Search among crystals of space group I4/mmm for a target minimum direct gap

Sought is a crystal among 10 crystals of space group I4/mmm whose minimum direct gap is 2.618 eV (within 0.100 eV). Candidates are calculated one after the other with WC, using GPAW. The crystal structures had been relaxed with r2SCAN before these calculations. The mean atomic mass is already known for each candidate and is listed below.

```
candidate   mean atomic mass (u)
Na3ScBr4F2                 47.15
SiO2                       20.03
NaAgSe                     69.94
Hf2N2O                     80.20
BaMg2Sb2                   85.89
Cd4CCl4                    67.05
BaMg2P2                    49.58
Cs2CdCl4                   74.29
K2CdCl4                    47.49
Sr2ZnN2                    53.73
```

Previous calculations on crystals of space group I4/mmm mostly show a smaller minimum direct gap for those with a higher mean atomic mass. The search was guided accordingly.

A first calculation for Cd4CCl4 yields 0.915 eV.

The result is below the target. BaMg2P2, whose mean atomic mass is lower (49.58 u), is calculated next, and 1.235 eV is obtained.

Too low a value is found, so the search moves to a lower mean atomic mass. For Na3ScBr4F2, with 47.15 u, 3.611 eV is obtained.

The value lies above the target, and a candidate with a higher mean atomic mass is taken: K2CdCl4 (47.49 u), which gives 3.462 eV.

Search outcome: no match. According to the guiding rule and the values computed so far, the wanted crystal should have a mean atomic mass in the range 47.49 u to 49.58 u. No candidate left untested falls within this range. The closest value, 3.462 eV, was given by K2CdCl4.